The aim is the pressure that brings the lattice parameter a of ZrHf2Se6 (P-31m) to 6.4724 Å within 0.0080 Å. The calculations use r2SCAN+rVV10 in VASP. Calculations are available only at 0, 1.5, 3 and 6 GPa.

Starting at 0 GPa, we obtain 6.5174 Å. The value so far is too high. Since pressure usually shortens the lattice parameters, the next run used 3 GPa, which gave 6.4262 Å. Drawing a straight line through the last two results gives about 1.5 GPa for the target. At 1.5 GPa, the nearest setting available, the result is 6.4695 Å. With this, the search for 6.4724 Å is complete after three runs.